Which of 9 crystals that contain selenium has a band gap of 0.991 eV, within 0.040 eV? We calculate the band gap one candidate at a time with optB86b-vdW in VASP.

The candidates and their formation energies, known from earlier calculations, appear in the table.

| candidate | formation energy (eV/atom) |
|---|---|
| GaInTeSe (P-3m1) | −0.3456 |
| Al2TeSe (R3m) | −0.5194 |
| Mg5Se3S2 (I-4m2) | −1.3918 |
| NbFeSe2S2 (P-6m2) | −0.7513 |
| Zn2AlAgSe4 (I-42m) | −0.6257 |
| Ga4TeSeS2 (P3m1) | −0.5499 |
| Ga4Te2SeS (P3m1) | −0.4408 |
| Cd4TeSeS2 (P4mm) | −0.4624 |
| Bi4TeSe5 (Cm) | −0.3535 |

For crystals that contain selenium, earlier results show that the band gap mostly falls as the formation energy rises, with a higher formation energy giving a smaller band gap. This steers the search.

The search begins with Ga4TeSeS2. Its band gap is 0.311 eV.

Too low. We therefore turn to Zn2AlAgSe4, whose formation energy is lower at −0.6257 eV/atom, and obtain 1.002 eV.

With this result the crystal matches 0.991 eV, and the search stops after two runs.